### Selecting from crystals of space group Pc by band gap

The question is which of 12 crystals of space group Pc has a band gap of 5.057 eV, within 0.100 eV. The band gap is calculated for one candidate at a time with HSE06@PBE in GPAW. All calculations start from structures previously relaxed with PBEsol.

Already known for all candidates, the mean atomic mass is listed below.

```
candidate    mean atomic mass (u)
BeAg2SiO4                      40
Zn2SiSnN4                      42
Li2GeSnN2O2                    33
MgCdSeS                        62
Pt2GeCO2                       84
Li2Ga2S3O                      33
KH2Br3O                        42
KH2Br2ClO                      36
AlGaIn2N4                      48
Al3InO6                        29
AlGaAg2O4                      47
MgZnSi2N4                      25
```

Guiding the choice is a trend seen in earlier results for crystals of space group Pc, where a higher mean atomic mass mostly goes with a smaller band gap.

1. For MgCdSeS, the first candidate, the band gap comes out as 2.600 eV.
2. Too low. Next comes Li2GeSnN2O2, whose mean atomic mass is lower, at 33 u, and its result is 3.619 eV.
3. The value lies below the target, so the search turns to a lower mean atomic mass and takes MgZnSi2N4, at 25 u. This gives 5.011 eV.

Its value matches the target of 5.057 eV within the tolerance, so the search ends here.